A target effective electron mass among crystals of 5 elements

Among 12 crystals of 5 elements, a crystal with an effective electron mass of 0.151 mₑ within 0.010 mₑ is sought. The effective electron mass is calculated for one candidate at a time, with r2SCAN in the unnamed plane-wave code.

Values of band gap from earlier calculations are available for all candidates. They are given below.

| candidate | band gap (eV) |
|---|---|
| MgZnGaAgS4 (I-4) | 2.4 |
| AlGaIn2Sb3As (Cm) | 0.4 |
| LuYSc8Ga2N12 (C2/m) | 0.5 |
| Al4Ga2As3P2N (Cm) | 0.4 |
| SrCaTiPbO6 (I-4) | 2.3 |
| SrAl3Ge3Pb2H3 (R3) | 0.4 |
| Al2GaInSbP3 (P1) | 1.1 |
| Al3AgAsPTe2 (I2_12_12_1) | 1.0 |
| BaCaWPbO6 (I-4) | 3.1 |
| NaCdAgSiS4 (I-4) | 1.9 |
| ZnCu2SiSeS3 (Cm) | 1.4 |
| CaLaAgTeO6 (F-43m) | 0.7 |

Earlier results for crystals of 5 elements show that those with a larger band gap mostly have a larger effective electron mass. For crystals of 5 elements, this is used to guide the choice. The search starts with CaLaAgTeO6, which gives 0.404 mₑ. As the last value lies above the target, Al4Ga2As3P2N, with a smaller band gap of 0.4 eV, follows. It yields 0.149 mₑ. This is the crystal that was looked for. The search is concluded after two runs.